**Crystals of space group Immm that contain oxygen: selection by formation energy**

Among 8 crystals of space group Immm that contain oxygen, one is sought whose formation energy lies within 0.030 eV/atom of -2.257 eV/atom. The formation energy is obtained candidate by candidate from SevenNet-0+D3(BJ) calculations in SevenNet.

The known mean atomic masses of the candidates are as follows.

<table>
<tr><th>candidate</th><th>mean atomic mass (u)</th></tr>
<tr><td>HfSiSn2O8</td><td>47.67</td></tr>
<tr><td>HfSiGe2O8</td><td>39.99</td></tr>
<tr><td>Hf2TiSnO8</td><td>54.30</td></tr>
<tr><td>Mg3Zn2O5</td><td>28.37</td></tr>
<tr><td>HfTi2SiO8</td><td>35.86</td></tr>
<tr><td>Mg2ZnO3</td><td>27.00</td></tr>
<tr><td>Zr2HfSiO8</td><td>43.08</td></tr>
<tr><td>SiGeO4</td><td>27.45</td></tr>
</table>

Within crystals of space group Immm that contain oxygen, earlier work shows that a lower formation energy is mostly found together with a higher mean atomic mass, and candidates are chosen accordingly.

Starting with HfTi2SiO8, one obtains -3.081 eV/atom. The value lies below the target, so SiGeO4, whose mean atomic mass of 27.45 u is lower, is calculated next, giving -2.240 eV/atom. The target is met by SiGeO4, at -2.240 eV/atom, after two runs.